The aim of this part of the work was to locate the biaxial strain in the (001) plane for which the density of BPO4 (I-4) equals 2.901 g/cm³ within a tolerance of 0.006 g/cm³. The calculations were carried out with PBEsol in SIESTA. Since runs are possible only at -1.6, -0.8, 0, +0.8 and +1.6 %, the answer is restricted to these values.

Starting at -1.6 %, we obtain 2.935 g/cm³.
It is known that stretching a crystal usually lowers its density. As the current result was too high, this pointed to -0.8 % as the next setting, and the run there gave 2.904 g/cm³.
This value lies within the tolerance, so the search was complete after two runs.